# Finding the biaxial strain in the (001) plane at which BaSrZr2O6 (Fm-3m) reaches a target density

We want the biaxial strain in the (001) plane at which BaSrZr2O6 (Fm-3m) has a density of 5.95 g/cm³. A tolerance of 0.01 g/cm³ is allowed. The runs use rigid-ion Morse in LAMMPS. The setting is limited to a fixed set. It can take -2.4, -1.6, -0.8 and 0 %, and nothing in between.

The search begins at 0 %, where the value is 5.73 g/cm³. The current result is too low. We know that stretching a crystal usually lowers its density. So we move to -0.8 %. The result there is 5.80 g/cm³. The last two runs define a straight line. It meets the target at roughly -2.51 %. At -2.4 %, the nearest setting, we get 5.95 g/cm³. The result lies within the tolerance, so the search is over.